The aim is to identify, among 14 crystals of space group Cmc2_1, a crystal with a band gap within 0.200 eV of 4.373 eV. The band gap is obtained with HSE06@PBE in GPAW 26.7.0 for a single candidate at a time. The crystal structures had previously been relaxed with PBEsol, and these calculations were made on the relaxed structures.

The candidates, together with their known mean atomic mass, are as follows:

```
candidate,mean atomic mass (u)
Al3PN2,23.32
Al3As2P,43.63
La2SeSO2,70.14
Rb2Se3,81.57
TaAlO4,45.32
Ga2BAs3,62.50
Li2PNO2,15.14
Hf2N2O,80.20
Al3P2N,26.15
In3P2N,70.07
Zr3N2O3,43.71
Li2PbO3,44.85
ZrSiO4,30.55
K2Se3,63.02
```

Earlier results for crystals of space group Cmc2_1 show that those with a higher mean atomic mass mostly have a smaller band gap. This guides the choice of candidates. K2Se3 is calculated first and gives 1.292 eV. Since the value is too low, ZrSiO4 is calculated next, its mean atomic mass (30.55 u) being lower. The result is 6.486 eV. According to a linear estimate, a mean atomic mass of approximately 43.76 u should meet the target. The nearest of the remaining crystals is Zr3N2O3, whose mean atomic mass is 43.71 u, and the calculation gives 4.274 eV. This crystal therefore meets the requirement, and the search ends.